The task is to find, among 12 crystals that contain gallium, a crystal with a minimum direct gap of 1.905 eV. The tolerance is 0.070 eV. The calculations use PBEsol+D3(BJ) in Quantum ESPRESSO 7.5, one candidate at a time. All structures had already been relaxed with PBEsol. This is a different method from the one used for the values. Before the search, the mean atomic mass is known for all candidates. Here are the values.

```json
[
  {"candidate": "Al2GaIn3P6", "structure": "P3m1", "mean atomic mass (u)": 54.5},
  {"candidate": "Ga3InO6", "structure": "Cm", "mean atomic mass (u)": 42.0},
  {"candidate": "GaAl3As4", "structure": "R3m", "mean atomic mass (u)": 56.3},
  {"candidate": "AlGaInP3", "structure": "Cm", "mean atomic mass (u)": 50.7},
  {"candidate": "MgGa2O4", "structure": "spinel", "mean atomic mass (u)": 32.5},
  {"candidate": "Cs2Ga2Br3Cl3", "structure": "Fmm2", "mean atomic mass (u)": 75.1},
  {"candidate": "GaN", "structure": "wurtzite", "mean atomic mass (u)": 41.9},
  {"candidate": "AlGaInAs3", "structure": "P3m1", "mean atomic mass (u)": 72.7},
  {"candidate": "AlGaInN3", "structure": "P3m1", "mean atomic mass (u)": 42.3},
  {"candidate": "GaP", "structure": "zinc blende", "mean atomic mass (u)": 50.3},
  {"candidate": "AlGa2P3", "structure": "I-4m2", "mean atomic mass (u)": 43.2},
  {"candidate": "GaB3SbAs3", "structure": "Pmm2", "mean atomic mass (u)": 56.1}
]
```

Within crystals that contain gallium, crystals with a higher mean atomic mass mostly show a smaller minimum direct gap. This comes from earlier results. It guides which candidate we try. AlGaInAs3 is the first candidate. It gives a minimum direct gap of 0.149 eV. This result is too low. A crystal with a lower mean atomic mass is tried next. That is AlGa2P3, with a mean atomic mass of 43.2 u. It gives 1.668 eV. By a straight line through the last two results, the target lies near a mean atomic mass of 38.6 u. We take GaN, whose mean atomic mass of 41.9 u is closest among those left. It gives 1.923 eV. This is within the tolerance of the target. This crystal is the one we were looking for.